A search among crystals that contain tin for a chosen density

The question was which of 10 crystals that contain tin had a density of 3.7 g/cm³, within 0.3 g/cm³. The density was calculated for one candidate at a time with LDA in GPAW. Each candidate's mean atomic mass was available in advance and is shown in the table below.

```
candidate	structure	mean atomic mass (u)
Li2CdSnS4	I-42m	47
Sn2PbSe2S	P3m1	106
LiMg2Sn	Cm	44
CoCuSnBi	P3m1	113
InAuSn	Cm	144
SrNiSnH	P4/nmm	67
LiAgPtSn	F-43m	107
Ga3Au2Ir2Sn3	Pm	134
V2GeSnC2	P3m1	53
ScTaSn2O6	P4/mmm	56
```

For crystals that contain tin, a higher mean atomic mass had mostly coincided with a higher density in earlier results, so candidates were selected with this in mind. The first candidate was LiAgPtSn, whose density came out as 11.2 g/cm³. As the result lay above the target, LiMg2Sn was taken next for its lower mean atomic mass of 44 u, and it gave 3.5 g/cm³. This crystal therefore matched the target of 3.7 g/cm³, and the search was complete after two runs.